The search covers 12 tungsten-doped crystals that contain nitrogen. The goal is a substitution energy within 0.1 eV of 1.3 eV, computed with PBEsol in Quantum ESPRESSO for one candidate after another. The table lists the distance to the site's neighbours of each candidate, taken from earlier calculations.

| candidate | crystal structure | defect | mean distance to neighbours (Å) |
|---|---|---|---|
| Nb3CN2 | P-6m2 | W-doped, cell of 24 atoms | 2.20 |
| Hf2CN | R-3m | W-doped, cell of 28 atoms | 2.26 |
| CrN | rock salt | W-doped, cell of 32 atoms | 2.09 |
| ZrTiTaN3 | P3m1 | W-doped, cell of 24 atoms | 2.19 |
| Hf3TiN4 | Pmmm | W-doped, cell of 32 atoms | 2.22 |
| TiMoN2 | P6_3/mmc | W-doped, cell of 32 atoms | 2.12 |
| Nb2Cr2CN | P4mm | W-doped, cell of 24 atoms | 2.16 |
| HfTi3C3N | R3m | W-doped, cell of 32 atoms | 2.17 |
| ZrHfTiN3 | P3m1 | W-doped, cell of 24 atoms | 2.19 |
| TiMoCN | P3m1 | W-doped, cell of 36 atoms | 2.17 |
| HfTa2NbN4 | P-6m2 | W-doped, cell of 32 atoms | 2.20 |
| Ti4CN | Cmmm | W-doped, cell of 24 atoms | 2.08 |

The choice follows a trend from earlier results for tungsten-doped crystals that contain nitrogen: where the distance to the site's neighbours is larger, the substitution energy is mostly higher as well. The search starts with W-doped CrN, which yields 0.3 eV. The value is too low. Moving to a larger distance to the site's neighbours, we take W-doped TiMoN2, whose distance to the site's neighbours is 2.12 Å, and obtain 0.1 eV. The rule of thumb fails for W-doped TiMoN2, whose result is further from the target. Since the distance to the site's neighbours does not tell the whole story, the search continues. Since the value falls short of the target, we pick W-doped HfTi3C3N, with a larger distance to the site's neighbours of 2.17 Å. Its result is 1.3 eV. With this result, the crystal fits the target of 1.3 eV, and no further candidates are needed. The search took three runs.